I want to know at which strain along [001] under uniaxial stress the birefringence of Hf2GeN4 (I-42d) reaches 0.137, within 0.002. I answer this with PBEsol calculations in the unnamed plane-wave code. The available runs cover -2.4, -1.2, 0, +1.2 and +2.4 % and nothing in between.

At 0 % the result is 0.115. Since the result is too low and one point gives no direction, I add a run at -2.4 %. It gives 0.093. A linear estimate gives about +2.4 %. The nearest available setting is +2.4 %, and there the value is 0.136. That is within the tolerance, so I ended the search here after three runs.